## Finding the pressure that gives AlGaSbN (R3m) a chosen volume per atom

Let me now determine at which pressure the volume per atom of AlGaSbN (R3m) equals 17.02 Å³ to within 0.08 Å³. I calculate it with PBE+D4, running CP2K 2026.2. My calculations are limited to the following settings: 0, 2, 4 and 8 GPa.

I begin at 0 GPa, which gives 18.04 Å³. The value so far is too high. Since pressure lowers the volume per atom, I move to 4 GPa, which gives 17.06 Å³. This is near enough to 17.02 Å³, and the search is finished.